# Looking through crystals that contain magnesium for the right transverse speed of sound

The question was which of 9 crystals that contain magnesium has a transverse speed of sound of 3.711 km/s, within 0.100 km/s. I calculated the transverse speed of sound one candidate at a time with PBEsol in GPAW.

Below is the mean atomic mass of each candidate, which was known beforehand.

| candidate | mean atomic mass (u) |
|---|---|
| Mg3Al (Cu3Au type) | 25.0 |
| CaMgSi2O6 (R-3) | 21.7 |
| MgZn2Se3 (P3m1) | 65.3 |
| Mg3CuO4 (Pm-3m) | 25.1 |
| MgCdSi2As4 (I-4) | 61.6 |
| MgZnSe2 (R-3m) | 61.9 |
| CsMg4As2P (P4/mmm) | 51.4 |
| MgSc4ZnO8 (F-43m) | 28.4 |
| MgSiP2 (I-42d) | 28.6 |

Among crystals that contain magnesium, a higher mean atomic mass has mostly gone with a lower transverse speed of sound in earlier results. That steered which candidate I picked next.

First up was Mg3CuO4, with a result of 4.939 km/s. Too high, so I picked CsMg4As2P, whose mean atomic mass of 51.4 u is higher. Its result was 2.498 km/s. Too low, so I picked MgSiP2, whose mean atomic mass of 28.6 u is lower. Its result was 3.729 km/s. That matches the target of 3.711 km/s, so the search among the crystals ended here after three runs.